To find which of 10 crystals of space group P3m1 has a minimum optical phonon frequency of 46.83 cm⁻¹ within 1.00 cm⁻¹, calculations with PBE in GPAW were carried out candidate by candidate. The following table gives the mean nearest-neighbour distance of the candidates, taken from earlier calculations.

```
candidate,mean nearest-neighbour distance (Å)
GeSn2C,2.345
Cd2HgTe2S,2.715
AlIn2AsP2,2.497
MnCdSe2,2.582
Al2BiAs,2.569
MgHgO2,2.056
NbVC,2.097
MgPbTeSe,2.744
GePb2C,2.448
ZnSnTeSe,2.669
```

Among crystals of space group P3m1, a larger mean nearest-neighbour distance has been found in earlier results to go mostly with a lower minimum optical phonon frequency, and the choice of candidates was guided accordingly.

1. A value of 44.00 cm⁻¹ was obtained for the first candidate, AlIn2AsP2.
2. Too low a result led to the choice of a crystal with a smaller mean nearest-neighbour distance, namely GeSn2C (2.345 Å), which yielded 46.42 cm⁻¹.

This crystal is thus the one that was looked for, and no further candidates were calculated.